Selecting one of the films that contain gallium by ionisation energy

Using Quantum ESPRESSO with PBEsol, the ionisation energy is calculated for candidates from 8 films that contain gallium, one at a time, until one reaches 5.583 eV within 0.040 eV.

The candidates and their mean nearest-neighbour distance, as obtained in earlier calculations, are tabulated below.

| candidate | crystal structure | film | mean nearest-neighbour distance (Å) |
|---|---|---|---|
| Ga4InP5(11-20) | R3m | 5.9 Å | 2.36 |
| Ga2O3(0001) | R-3c | 9.0 Å | 1.88 |
| Ga2PN(100) | Pmn2_1 | 5.2 Å | 2.00 |
| Ga3InAs2P2(010) | Cm | 8.0 Å | 2.39 |
| GaAl3N4(010) | Cm | 6.3 Å | 1.83 |
| Al2GaSbP2(010) | – | 12 Å, Sb at the surface | 2.38 |
| Ga2InAs2P(100) | I-4m2 | 4.0 Å | 2.39 |
| Ga3As2P(100) | Imm2 | 7.9 Å | 2.37 |

For films that contain gallium, previous results indicate that the ionisation energy is mostly lower where the mean nearest-neighbour distance is larger, and the search makes use of this. First to be calculated is Ga3InAs2P2(010), with an ionisation energy of 5.136 eV. With the value below the target, a candidate with a smaller mean nearest-neighbour distance is needed, and Ga4InP5(11-20) (2.36 Å) gives 5.367 eV. The result lies below the target. The next choice, Ga2PN(100), has a smaller mean nearest-neighbour distance of 2.00 Å and gives 5.634 eV. On the basis of the search rule and the values obtained, the required mean nearest-neighbour distance lies between 2.00 Å and 2.36 Å. None of the candidates not yet calculated has a mean nearest-neighbour distance in this interval, and the search therefore stops here. The nearest value obtained was 5.634 eV, for Ga2PN(100).